Searching crystals that contain selenium for a chosen band gap

The goal is a crystal with a band gap of 2.47 eV, within 0.06 eV, from a pool of 15 crystals that contain selenium. Calculations with SCAN, run in VASP, check the candidates one by one. The atomic positions and cell shapes were taken from r2SCAN relaxations done beforehand.

What is known in advance is the mean atomic mass of each candidate, given in the following table.

\begin{tabular}{lrr}
\hline
candidate & structure & mean atomic mass (u) \\
\hline
Al2CuAsSe2 & I-4m2 & 58.40 \\
AlGaCu2Te2Se2 & C2 & 79.62 \\
HfTiSe4 & P2\_1 & 90.37 \\
Zn3Te2Se & P3m1 & 88.39 \\
Zn5TeSe2S2 & I-4m2 & 67.66 \\
OsSe4 & C2/m & 101.22 \\
TiCu4GeSe3S3 & Cm & 58.98 \\
Sn4TeSe2S & Pmmm & 99.06 \\
Al2Se3 & Cc & 58.18 \\
TiSn3Se4S4 & Cm & 70.68 \\
Zn3TeSe2 & P-3m1 & 80.28 \\
Cd2Hg2Te3Se & Cm & 135.97 \\
Cd3Se2S & Cm & 87.87 \\
Zn4Hg2TeSe5 & P3m1 & 98.76 \\
MgSn2Pb3Se6 & P3m1 & 113.10 \\
\hline
\end{tabular}

A pattern from earlier results for crystals that contain selenium helps here: those whose mean atomic mass is higher mostly have a band gap that is smaller.

The search starts with Al2CuAsSe2, whose band gap turns out to be 1.11 eV. The value falls short, which calls for a lower mean atomic mass. Next comes Al2Se3, with 58.18 u, and it yields 2.48 eV. This crystal meets the target, and the search stops here.